## Screening crystals of space group P6_3/mmc that contain bismuth to match a target volume per atom

Which of 10 crystals of space group P6_3/mmc that contain bismuth had a volume per atom of 19.4 Å³, within 1.0 Å³? To find out, we calculated the volume per atom of one candidate at a time, using PET-OMat-S in UPET 0.3.1.

For every candidate, the mean atomic mass was known in advance. It is given in the table below.

```
candidate  mean atomic mass (u)
Zr3Bi                    120.66
Sc2BiP                    82.47
BaAgBi                   151.39
Ba3BiP                   130.39
CaCuBi                   104.20
Rb3Bi                    116.35
InBiSb                   148.52
Ti3Bi                     88.15
AgBiO2                    87.21
Pt2Bi3                   203.42
```

Our choice was guided by earlier results for crystals of space group P6_3/mmc that contain bismuth. In those, a higher mean atomic mass had mostly come with a larger volume per atom. Our first calculation was for Ba3BiP, which gave 42.8 Å³. This was too high, so next we chose a crystal with a lower mean atomic mass: AgBiO2, whose mean atomic mass is 87.21 u. It gave 18.9 Å³. This was the crystal we had been looking for, so the search stopped here.